We look for the share of Nb replaced by Ta that brings the lattice parameter a of Nb (bcc) to 3.318 Å, to within 0.001 Å, with PBE calculations run in VASP 6.6.1. The available settings are 0, 25, 50, 75 and 100 %, and no others.

The first run, at 75 %, gives 3.315 Å.
The value is too low, and with only one run the direction is open, so a second run is made at 100 %. Result: 3.318 Å.
The result is close enough to 3.318 Å, and the search ends here.